Finding the pressure at which CaS (rock salt) reaches a target band gap

Using ABINIT with G0W0@PBE, we search for the pressure that gives CaS (rock salt) a band gap of 4.223 eV, accepting any result within 0.005 eV of this value. The structures used here were not relaxed in the present calculations but had previously been relaxed with PBE. The setup permits computations at 0, 0.5, 1 and 1.5 GPa, and no further settings are included in the series.

The search opens with a run at 0.5 GPa, which gives 4.234 eV. This value is too high, and since a single run does not show which way to go, a second run is made at 1.5 GPa. It gives 4.165 eV. Because the runs at 0.5 GPa and 1.5 GPa fall on either side of the target, the next calculation is placed at 1 GPa, between them, and yields 4.210 eV. The target of 4.223 eV is bracketed by the results for 0.5 GPa and 1 GPa, two neighbouring settings, but both remain outside the tolerance. Of the two, 0.5 GPa comes closest with 4.234 eV. Linear interpolation suggests that the target would be met at about 0.73 GPa.